## Finding the share of As replaced by P that gives Al4SbAs3 (Cm) a chosen lattice parameter a

At which share of As replaced by P does the lattice parameter a of Al4SbAs3 (Cm) reach 13.326 Å, within 0.020 Å? Calculations with PBE in VASP 6.6.1 answer this. Calculations are available only at 0, 33.3, 66.7 and 100 %.

Starting at 0 %, the value is 13.730 Å. At the first setting, which lies at one end of those available, the value is too high. It follows that the next candidate is 33.3 %. This run gives 13.596 Å.

The step was in the right direction but too short. Going on to 100 % gives 13.317 Å. This meets the target of 13.326 Å within the tolerance after three runs. Between the runs, exactly 13.326 Å corresponds to about 97.8 %.

For reference, the runs are listed below in the order they were made.

| share replaced (%) | a (Å) |
|---|---|
| 0 | 13.730 |
| 33.3 | 13.596 |
| 100 | 13.317 |